At which biaxial strain in the (001) plane does the density of AlAs (rock salt) come to 4.311 g/cm³ within 0.020 g/cm³? This was determined from a series of PBE calculations performed with CP2K 2026.2. Runs are available at -3, -1.5, 0, +1.5 and +3 % and at no other settings.

A calculation at 0 % gives a value of 4.517 g/cm³. The current value is too high. As stretching a crystal usually lowers its density, the appropriate next setting is +1.5 %, and this yields 4.414 g/cm³. From the last two runs, a linear estimate puts the target at approximately +3.0 %. At +3 %, the closest available setting, the value is 4.316 g/cm³. This meets the target within the tolerance, and the search is therefore complete.